We search 13 crystals that contain aluminium for a band gap of 1.776 eV within 0.100 eV, running PBEsol in PySCF on one candidate after another. A prior PBE relaxation fixes the structures used here.

Each candidate's mean atomic mass is already known and appears below.

<table>
<tr><th>candidate</th><th>mean atomic mass (u)</th></tr>
<tr><td>Al4SbAs3 (Pmm2)</td><td>57</td></tr>
<tr><td>Al3GaP4 (P-43m)</td><td>34</td></tr>
<tr><td>Al2InAs2P (Imm2)</td><td>58</td></tr>
<tr><td>TiAlBi2O6 (P4/mmm)</td><td>59</td></tr>
<tr><td>AlMo4Se8 (F-43m)</td><td>80</td></tr>
<tr><td>Al10WMo (P312)</td><td>46</td></tr>
<tr><td>AlBN2 (P-4m2)</td><td>16</td></tr>
<tr><td>AlGaIn2As4 (Pmm2)</td><td>78</td></tr>
<tr><td>SrCaAl2O6 (P4/mmm)</td><td>28</td></tr>
<tr><td>ScAl2InO6 (P-3m1)</td><td>31</td></tr>
<tr><td>AlGaIn2N4 (Pm)</td><td>48</td></tr>
<tr><td>Al3SbAs2P2 (Fmm2)</td><td>52</td></tr>
<tr><td>AlInP2 (P-4m2)</td><td>51</td></tr>
</table>

Earlier results for crystals that contain aluminium show that a higher mean atomic mass mostly goes with a smaller band gap. This guides the choice of the next candidate.

The first calculation, for AlMo4Se8, returns a band gap of 0.000 eV.

That is too low, so the next candidate has a lower mean atomic mass: AlGaIn2N4, at 48 u. It gives 0.603 eV.

The result falls short of the target. We move to a lower mean atomic mass and take ScAl2InO6 (31 u), which yields 2.654 eV.

A straight line through the last two results puts the target at a mean atomic mass of about 38 u. The closest remaining candidate is Al3GaP4, at 34 u, and it gives 1.588 eV.

The search ends without a match. The results so far and the search rule put the wanted crystal at a mean atomic mass between 31 u and 34 u, but no untried candidate falls in that range. The closest result belongs to Al3GaP4, at 1.588 eV.